## Biaxial strain in the (001) plane as a control parameter for the strain normal to the plane of BeSO4 (I-4)

For BeSO4 (I-4), the biaxial strain in the (001) plane is varied until the strain normal to the plane comes within 0.100 % of -1.075 %, with each setting calculated in SevenNet 0.13.0 at the SevenNet-l3i5 level. Runs are restricted to the settings -2, -1, +1 and +2 %.

At -2 %, a value of 1.080 % is obtained in the first run. The next setting is -1 %, since the value so far is too high and a crystal that is stretched in a plane usually gets thinner across it. The run with -1 % returns 0.534 %.

A straight line through the last two runs reaches the target at about +1.9 %. The nearest available setting, +2 %, is used next and gives -1.092 %. The search therefore ends, the target of -1.075 % having been reached within the tolerance after three runs.